### Selecting a crystal by formation energy among crystals of space group Immm

This search looks among 11 crystals of space group Immm for a formation energy of -2.8718 eV/atom, within 0.1000 eV/atom, calculating one candidate at a time with r2SCAN in GPAW 26.7.0.

For the candidates, earlier calculations provide the mean nearest-neighbour distance listed here.

```
candidate,mean nearest-neighbour distance (Å)
TiNb3O8,1.976
TaW3Si8,2.625
ZrW2C3,2.185
HfNb3O8,2.018
Sr2PdO3,2.178
Co3Ni2Si10,2.290
Ba3Al2Si2,2.978
CuAgAu2Sn2,2.753
NbW3Si8,2.625
Pt2Mo,2.733
VW3Si8,2.573
```

In earlier results for crystals of space group Immm, crystals with a larger mean nearest-neighbour distance mostly show a higher formation energy, and the candidates are chosen accordingly. TaW3Si8 is the first candidate. Its formation energy is -0.3127 eV/atom. Too high. Next comes TiNb3O8, whose mean nearest-neighbour distance is smaller at 1.976 Å, and it gives -2.9083 eV/atom. Here the result falls within the tolerance, identifying this crystal as the one looked for.